At which pressure does W (bcc) reach a change in volume per atom of −2.449 %, within 0.200 %? I worked this out with EAM calculations in LAMMPS. The setup allows runs at 4, 8, 12 and 16 GPa, but not at any other setting.

At 4 GPa, the first result was −1.243 %.

After the first result came back too high at an end of the range, the search could only go one way. 12 GPa was next in line and returned −3.498 %.

Going by a straight line through the last two points, about 8.3 GPa should hit the target. The nearest setting, 8 GPa, gave −2.405 %.

This lands close enough to the target of −2.449 %, and the search ended after three runs.

For reference, here are all of these runs in a table, in the order they were done.

```
pressure (GPa)  change in volume (%)
4                             −1.243
12                            −3.498
8                             −2.405
```